Picking a crystal by its band gap: a look at crystals that contain aluminium

Out of 13 crystals that contain aluminium, which one comes to a band gap of 1.2 eV, within 0.2 eV? We check the candidates one after another with rSCAN in GPAW 26.7.0. For the geometry, an earlier relaxation with PBE was used.

The table below gives the mean atomic mass, which is known for all candidates:

```
candidate      structure  mean atomic mass (u)
AlTlBi2           P4/mmm                   162
AlGa3In2As3P3         P1                    65
Al3Ga2As2P3           Cm                    46
RbAlGeO4            P6_3                    36
AlGa3In2As6           C2                    76
LaLuAl2O6          I-42m                    46
La2AlCu           P4/mmm                    92
Al4AsP3            P-43m                    34
AlGa2InO6             R3                    38
Al3InAs2P2          Fmm2                    51
Al5Ga3SbP7            Cm                    43
Al5BP6                Cm                    28
Al2InBN4              Pm                    29
```

For crystals that contain aluminium, earlier results show that mean atomic mass and band gap tend to move in opposite directions: a higher mean atomic mass mostly means a smaller band gap. We use this to pick the next candidate.

Our first calculation, for Al3Ga2As2P3, gives 1.7 eV.

The value lies above the target. A crystal with a higher mean atomic mass should help, so AlGa3In2As3P3 (65 u) is next, giving 1.2 eV.

That matches the target of 1.2 eV, so this crystal is the one the search was after.